Sought: the strain along [100] under uniaxial stress that gives SrHfO3 (I4/mcm) a density of 7.44 g/cm³, within 0.01 g/cm³. All runs were made with PBE in VASP. No settings other than 0, +0.75, +1.5 and +2.25 % were considered in the calculations.

The first run, at 0 %, gives 7.50 g/cm³.

The next run used +1.5 %, which gave 7.44 g/cm³. This setting was chosen on the side indicated by physics, since stretching a crystal usually lowers its density and the preceding value was too high.

The target 7.44 g/cm³ is thereby reached within the tolerance, and no further runs were made.